Search for the biaxial strain in the (001) plane that gives W2MoO9 (Cmmm) the wanted density

Calculations with PET-OMat-S (UPET) were used to establish which biaxial strain in the (001) plane brings the density of W2MoO9 (Cmmm) to 6.0 g/cm³, with a tolerance of 0.1 g/cm³. At -4.5, -3, -1.5 and 0 %, and at no other setting, runs could be performed.

The first run, at 0 %, gives 5.4 g/cm³. Given that stretching a crystal usually lowers its density, and that the value so far is too low, the next setting is -3 %. It gives 5.7 g/cm³. Since the previous step helped but fell short, -4.5 % is tried next and gives 5.9 g/cm³. Since this is within the tolerance, no further runs are needed, and the search is complete after three runs.